Goal: the biaxial strain in the (111) plane where SrZrO3 (cubic perovskite)'s mean nearest-neighbour distance comes to 2.279 Å, within 0.001 Å. Calculations are done with MACE-MPA-0 in MACE 0.3.16. The choice of setting is limited to 0, +1, +2 and +3 %.

Start at +2 %. The result is 2.283 Å. The value so far is too high. We know that stretching a crystal usually moves its atoms apart. So the next setting is +1 %. It gives 2.277 Å. No setting meets the target. The settings +1 % and +2 % are neighbours, and 2.279 Å lies between their results. Neither is close enough. The nearest is +1 %, which gives 2.277 Å. Linear interpolation puts the target at about +1.3 %.